## Target minimum direct gap among crystals that contain indium

This record asks which of 10 crystals that contain indium has a minimum direct gap of 0.4 eV, to within 0.1 eV. The minimum direct gap is calculated for one candidate at a time with vdW-DF in SIESTA 5.4.2. Structures were taken as relaxed with PBEsol prior to the calculations reported here. For reference, the mean atomic mass of every candidate is given below.

```
candidate     structure  mean atomic mass (u)
YSc3Ga3In2N9       P31m                    44
ScAlGaInO6           R3                    35
In2Se3             P6_1                    93
Sc2Al2GaInN6         C2                    34
AlGaIn2As4           Cm                    78
Ga2InBN4             Pm                    40
ScInN2             P3m1                    47
VInO4            I4_1/a                    38
In2CuAuO4          C2/m                    69
YSc2InN4           Pmmm                    44
```

Earlier results for crystals that contain indium show that those with a higher mean atomic mass mostly have a smaller minimum direct gap, and this guided the choice of candidates. The first candidate is YSc2InN4, with a minimum direct gap of 0.8 eV. To bring the value down, a candidate with a higher mean atomic mass is needed. ScInN2, whose mean atomic mass is 47 u, gives 0.7 eV. Too high. Moving to a higher mean atomic mass, the search takes In2CuAuO4, at 69 u, which returns 0.5 eV. The search ends with this crystal, whose result is within the tolerance.